Which of these 15 crystals that contain iron reaches a net spin moment per atom of 0.884 μB (within 0.070 μB)? We check one candidate after another with r2SCAN calculations in VASP. The crystal structures had been relaxed with PBE before these calculations.

The table below lists the density of states near the Fermi level for each candidate, as found in earlier calculations.

| candidate | structure | DOS within 0.2 eV of the Fermi level (states/eV per atom) |
|---|---|---|
| Fe2SiGe | P2_1 | 0.77 |
| FeB | Cmcm | 0.50 |
| Mg2FeB6 | C2/m | 0.28 |
| Fe2NiPt | Cmmm | 0.62 |
| FeCoB2 | Pmc2_1 | 0.37 |
| FeCo2Ni | P3m1 | 0.62 |
| Fe3W3Sn2 | P-6m2 | 0.41 |
| Fe2Ni3Pd2Pt | Pmm2 | 0.64 |
| Sr2NbFeO6 | P4/mmm | 0.13 |
| Fe2Pd | Fmmm | 0.83 |
| FeMo2 | Fmmm | 0.63 |
| Fe2Co3Ni3 | P-4m2 | 0.66 |
| Ba2NbFeO6 | Amm2 | 0.14 |
| Fe3CoNi2 | C2/m | 0.82 |
| Fe2CoNi | Pmm2 | 0.82 |

In earlier results for crystals that contain iron, the crystals with a larger net spin moment per atom were mostly the ones with a higher density of states near the Fermi level, so we use the density of states near the Fermi level to guide the search.

Our first calculation is for FeCoB2. The result is 0.301 μB. Since that falls short, we go for a higher density of states near the Fermi level. FeCo2Ni, with a density of states near the Fermi level of 0.62 states/eV per atom, gives 1.760 μB. A linear estimate from the last two results points to a density of states near the Fermi level of roughly 0.47 states/eV per atom. The closest remaining candidate is FeB, at 0.50 states/eV per atom, which gives 0.929 μB. With 0.929 μB, FeB is within range of 0.884 μB. The search needed three runs.